**Mean nearest-neighbour distance of SrLaCuO4 (I4mm) as a function of biaxial strain in the (001) plane**

This section finds the biaxial strain in the (001) plane giving SrLaCuO4 (I4mm) a mean nearest-neighbour distance of 2.1015 Å, within 0.0007 Å, using r2SCAN calculations in VASP. The data set contains runs at -3, -1.5, 0, +1.5 and +3 % and at no other settings.

Starting value: 2.1250 Å at -3 %. 0 % is run second. The first run used an extreme setting and gave too high a value, which leaves only settings on one side. The value for 0 % is 2.1072 Å. The last two runs, joined by a straight line, give an estimate of +1.0 %. At +1.5 %, the nearest setting available, the result is 2.1033 Å. The previous step was too small. Going further, to +3 %, gives 2.1016 Å. The result matches 2.1015 Å within the tolerance. The search ends after four runs.